Selecting from crystals that contain silver by density

Among 13 crystals that contain silver, we look for one with a density of 4.74 g/cm³ within 0.30 g/cm³. rSCAN calculations in GPAW 26.7.0 handle one candidate after the other.

The table below lists the mean atomic mass of each candidate, which is already known.

| candidate | mean atomic mass (u) |
|---|---|
| NaAgBrCl (R3m) | 62 |
| Ag2O (Pn-3m) | 77 |
| Ag2Se (Pn-3m) | 98 |
| AgAsO3 (R3m) | 46 |
| AgBr (zinc blende) | 94 |
| Ag3Pb (Fm-3m) | 133 |
| In2Ag (antifluorite) | 113 |
| SrAg2Se2 (P-3m1) | 92 |
| CuAgPdSn (Pmn2_1) | 99 |
| ScAgSn (half-Heusler) | 91 |
| Li2AlAg (F-43m) | 37 |
| SrAg2Te2 (P-3m1) | 112 |
| AgAuPdSn (Pmn2_1) | 132 |

This trend holds for crystals that contain silver in earlier results: as the mean atomic mass gets higher, the density mostly gets higher. It guides which candidate comes next. We start with In2Ag, whose density comes out as 7.77 g/cm³. The result exceeds the target. We pick Ag2O, with a lower mean atomic mass of 77 u, and obtain 7.16 g/cm³. That is too high, so the next candidate has a lower mean atomic mass: AgAsO3, at 46 u. It gives 5.34 g/cm³. A linear estimate through the last two results gives a mean atomic mass of about 36 u for the target. Li2AlAg, at 37 u, comes closest among those left and yields 3.99 g/cm³. The search ends without a match. The results so far and the rule that guides the search indicate that the wanted crystal should have a mean atomic mass between 37 u and 46 u, but no untried candidate falls in that range. The closest result is that of AgAsO3, at 5.34 g/cm³.